For CF4 (C2/c), we look for the pressure that gives a minimum direct gap of 9.49 eV, to within 0.03 eV. Each run is an rVV10 calculation in the unnamed code. Only the settings 0, 1, 2, 3 and 4 GPa are open to calculation, and no values in between can be tried.

We begin at 0 GPa and obtain 9.08 eV.

Starting at an end of the range gave a value that was too low. That leaves a single direction to search in, and the next choice is 1 GPa. It yields 9.26 eV.

By a straight-line estimate from the two latest runs, we need about 2.3 GPa. The closest setting is 2 GPa, which gives 9.40 eV.

The last two points, joined by a straight line, reach the target at about 2.6 GPa. At 3 GPa, the nearest setting, the result is 9.51 eV.

This is within the tolerance, and the search ends here after four runs.